**Adjusting strain along [001] under uniaxial stress to obtain a given density for Cu3N (ReO3 type)**

For Cu3N (ReO3 type), we seek the strain along [001] under uniaxial stress that brings the density to 6.40 g/cm³, allowing a deviation of 0.01 g/cm³. The values come from SIESTA calculations with AM05. Calculations are available at -3.6, -2.4, -1.2 and 0 % and at no other settings.

At -2.4 %, the starting point, the result is 6.36 g/cm³. It is known that stretching a crystal usually lowers its density. Given a value that is too low, the search turns to -3.6 %, where the result is 6.41 g/cm³.

This meets the target: at -3.6 %, the value is 6.41 g/cm³, after two runs in total. By interpolation between the runs, a value of exactly 6.40 g/cm³ lies at about -3.36 %.